# Selecting by elastic constant C44 from a set of crystals of space group R3m that contain nitrogen

Calculations with PET-MAD-S 1.6 in UPET 0.3.1, one candidate at a time, are used to find which of 10 crystals of space group R3m that contain nitrogen has an elastic constant C44 of 169 GPa, within 6 GPa.

Earlier calculations give the volume per atom of each candidate, listed in the table below.

| candidate | volume per atom (Å³) |
|---|---|
| Ga5As2P2N | 19.3 |
| CaScGaN2 | 14.1 |
| In7P3N4 | 19.5 |
| Al5As2P2N | 19.3 |
| B5As2P2N | 11.4 |
| Al4P3N | 17.8 |
| In5As2P2N | 24.5 |
| Hf2Ti2C3N | 11.2 |
| TiWCN | 10.1 |
| GaB4As2N3 | 10.2 |

For crystals of space group R3m that contain nitrogen, earlier results suggest that the elastic constant C44 tends to be lower when the volume per atom is larger. We let this guide the search. We start with CaScGaN2. The calculation gives 66 GPa. The result is below the target. The next candidate should have a smaller volume per atom, so we take GaB4As2N3 (10.2 Å³) and obtain 83 GPa. Too low. We therefore choose TiWCN, whose volume per atom is smaller (10.1 Å³), and find 171 GPa. This is the crystal we were looking for, so the search ends after three runs.